## Which of the crystals that contain palladium has the wanted density of states at the Fermi level

Find which of 8 crystals that contain palladium has a density of states at the Fermi level within 0.01 states/eV per atom of 0.18 states/eV per atom. Each candidate is calculated in turn, using PBE in CP2K 2026.2.

For reference, earlier calculations provide the mean nearest-neighbour distance of every candidate:

```
candidate   structure  mean nearest-neighbour distance (Å)
PdPtGe2          P4mm                                2.568
PdF2           rutile                                2.136
PdPtSiGe       Pmn2_1                                2.481
Ni2PdPtSi4         Pm                                2.364
NiPdSi2        Pmn2_1                                2.362
CoPdSi2Ge2       R-3m                                2.401
PdPtGe2        Pmc2_1                                2.522
CuPdSi4          R-3m                                2.457
```

For crystals that contain palladium, earlier results show the density of states at the Fermi level is mostly lower where the mean nearest-neighbour distance is larger. That points the way. We begin with PdPtGe2 (Pmc2_1), which gives 0.31 states/eV per atom. Too high, so PdPtGe2 (P4mm) is tried next, with its larger mean nearest-neighbour distance of 2.568 Å. Result: 0.18 states/eV per atom. This is the crystal we were looking for, so the search ends here.